Searching crystals that contain selenium for a target density

Which of the 10 crystals that contain selenium has a density of 4.34 g/cm³, within 0.08 g/cm³? To answer this, candidates were calculated one after another with r2SCAN in VASP. For each candidate the mean atomic mass is already available, and the values are listed below.

| candidate | structure | mean atomic mass (u) |
|---|---|---|
| In3CuSb2Se2 | P-4m2 | 101.2 |
| InSe | I4/mcm | 96.9 |
| Li2Se3C | P6_3/mcm | 43.8 |
| Rb2Li2SeS | Pmm2 | 49.3 |
| Zn2Hg3Te4Se | Cm | 132.2 |
| Ga4SeC2S | I-4 | 51.7 |
| In2CuAgTe2Se2 | C2 | 101.8 |
| ZnBeCdSe3 | P3m1 | 70.6 |
| Al4Cu4TeSe3S4 | P1 | 53.4 |
| Sn4TeSe2S5 | Cm | 76.7 |

Among crystals that contain selenium, earlier results show that a higher mean atomic mass generally goes with a higher density. This trend guided the choice of candidates. The initial candidate was InSe, whose density came out at 5.68 g/cm³. With the result above the target, the search moved to Al4Cu4TeSe3S4, whose mean atomic mass is lower at 53.4 u, and obtained 4.32 g/cm³. The target is met by Al4Cu4TeSe3S4, with a value of 4.32 g/cm³, after two runs.